# Search over biaxial strain in the (110) plane for a set strain normal to the plane in K2Si2O5 (I4_1/a)

For K2Si2O5 (I4_1/a), the question is which biaxial strain in the (110) plane gives a strain normal to the plane of 2.98 %, to within 0.30 %. It is answered with PET-OMAD-S calculations in UPET. The choice of setting is confined to -2, -1, +1 and +2 %.

First run: 1.35 % at -1 %. Because a crystal that is stretched in a plane usually gets thinner across it, a value that is too low points towards -2 %. That setting yields 2.98 %. This is within the tolerance, so the search ends.